Which of 13 crystals that contain indium has a mean nearest-neighbour distance of 2.88 Å, within 0.04 Å? Candidates were calculated one at a time using r2SCAN in VASP.

The candidates and their known mean atomic mass were as follows.

<table>
<tr><th>candidate</th><th>structure</th><th>mean atomic mass (u)</th></tr>
<tr><td>In3AgSb2Se2</td><td>P-4m2</td><td>107</td></tr>
<tr><td>Al2GaInSb2As2</td><td>Pm</td><td>79</td></tr>
<tr><td>Al3Ga2In2Sb7</td><td>I-4m2</td><td>93</td></tr>
<tr><td>GaInCd4O6</td><td>P2/m</td><td>61</td></tr>
<tr><td>Al3InAs4</td><td>P2/m</td><td>62</td></tr>
<tr><td>InBr</td><td>Cmcm</td><td>97</td></tr>
<tr><td>InAg</td><td>P-3m1</td><td>111</td></tr>
<tr><td>InAlSb2</td><td>Cm</td><td>96</td></tr>
<tr><td>MgInBiH6</td><td>P3m1</td><td>39</td></tr>
<tr><td>ScInO3</td><td>cubic perovskite</td><td>42</td></tr>
<tr><td>CuInS2</td><td>Aem2</td><td>61</td></tr>
<tr><td>AlGaIn2N4</td><td>I-42m</td><td>48</td></tr>
<tr><td>GaInAs2</td><td>P-4m2</td><td>84</td></tr>
</table>

The candidates were ordered using a trend found in earlier results for crystals that contain indium: those with a higher mean atomic mass mostly had a larger mean nearest-neighbour distance.

1. The initial candidate, CuInS2, yielded a mean nearest-neighbour distance of 2.34 Å.
2. With the result too low, the search moved to a higher mean atomic mass: InBr (97 u), which gave 2.99 Å.
3. Drawing a straight line through the last two points gave a mean atomic mass of about 91 u. Al3Ga2In2Sb7, with 93 u, was nearest among those left and yielded 2.70 Å.
4. Since the value fell short of the target, InAlSb2 was chosen for its higher mean atomic mass of 96 u. The result was 2.85 Å.

This crystal satisfied the criterion, and the search was closed.